Among 9 crystals that contain nitrogen, I searched for the one whose band gap is 2.02 eV, with a tolerance of 0.08 eV. I calculated the band gap for each candidate in turn using rVV10 in Quantum ESPRESSO. The crystal structures used here had already been relaxed with r2SCAN. The candidates and their known mean atomic mass are given in the following table.

| candidate | mean atomic mass (u) |
|---|---|
| YAl5N6 (P2/m) | 26 |
| ZrWN2 (P-6) | 76 |
| Sc3AlN4 (R-3m) | 27 |
| YSc5N6 (P2/m) | 33 |
| ScGaIn2N4 (Pm) | 50 |
| Ti2TaNbV2N6 (C2) | 46 |
| NaN3 (R-3m) | 16 |
| YSc2Al3N6 (P2/m) | 29 |
| Zn2GeSnN4 (Pc) | 47 |

Among crystals that contain nitrogen, a higher mean atomic mass mostly goes with a smaller band gap, according to earlier results. This helped me decide which candidate to try. I began the search with YSc5N6 and obtained 0.00 eV. This was too low, so I chose a crystal with a lower mean atomic mass next: NaN3, whose mean atomic mass is 16 u. It gave 3.89 eV. Using the last two results for a linear estimate, I expected the target at a mean atomic mass of about 24 u. Among the remaining crystals, YAl5N6 with 26 u was the nearest, and its result was 1.98 eV. This crystal matches the target of 2.02 eV within the tolerance, which ended my search.